Here is our question. Which of 10 crystals that contain aluminium has a minimum direct gap of 0.902 eV, within 0.100 eV? We calculate the minimum direct gap for one candidate at a time, using PBE+D3(BJ) in GPAW. The crystal structures were relaxed before these calculations. This was done with another method, PBE. The table below lists the mean atomic mass of every candidate. These values are already known.

| candidate | mean atomic mass (u) |
|---|---|
| Al2InN3 (P-3m1) | 35 |
| Al4SbAsP2 (Cm) | 46 |
| AlInS3 (R3c) | 48 |
| AlB7N8 (Cm) | 13 |
| Al2B3Sb5 (C2) | 70 |
| AlCuAsBr (I2_12_12_1) | 61 |
| Al2Ga4Sb3P3 (Pmm2) | 66 |
| Al2SiGeO7 (Cm) | 24 |
| Al3InAs4 (Amm2) | 62 |
| Al3BiO6 (R3) | 39 |

Earlier work on crystals that contain aluminium gives us a hint. If the mean atomic mass is higher, the minimum direct gap is mostly smaller. We follow this hint when choosing. Let us begin with Al2SiGeO7. Its minimum direct gap is 3.314 eV. This result is too high. So we pick a crystal with a higher mean atomic mass. We choose Al3InAs4, whose mean atomic mass is 62 u. It gives 0.972 eV. So this crystal matches the target of 0.902 eV. We can stop the search now.